This entry finds the share of Ge replaced by Si at which the lattice parameter a of Ge2CSO (Cc) reaches 9.4007 Å, within 0.0200 Å. Calculations with PBE in GPAW supply each value. Runs are possible at 0, 25, 50, 75 and 100 % only.

The search begins at 0 %, which yields 9.7948 Å.

The first result, from a setting at the end of the range, lies above the target. The remaining settings all lie on one side, and the search picks 50 % from them. This run returns 9.6105 Å.

The value moved toward the target without reaching it. A run further on, at 75 %, gives 9.5080 Å.

The step went the right way and stopped short, so the run at 100 %, further along, follows and gives 9.3961 Å.

This meets the target of 9.4007 Å within the tolerance, so no further run follows.

The table that follows collects the runs described above in chronological order.

```
share replaced (%)   a (Å)
0                   9.7948
50                  9.6105
75                  9.5080
100                 9.3961
```